The target here is a minimum direct gap of 2.671 eV for ZnCdSeS (Pmc2_1), accepted within 0.006 eV. Runs at different values of the strain along [010] under uniaxial stress are calculated with PBE0@PBE in GPAW until one meets it. The calculations start from structures that were relaxed earlier with PBEsol. The set of settings for which runs can be carried out is fixed to -1.2, 0, +1.2 and +2.4 %.

The search starts at 0 %, where the result is 2.754 eV. The result lies above the target. With only one run, the direction is not yet known, so the next run is placed at +2.4 %. It gives 2.669 eV. This result is within the tolerance, so the search ends here.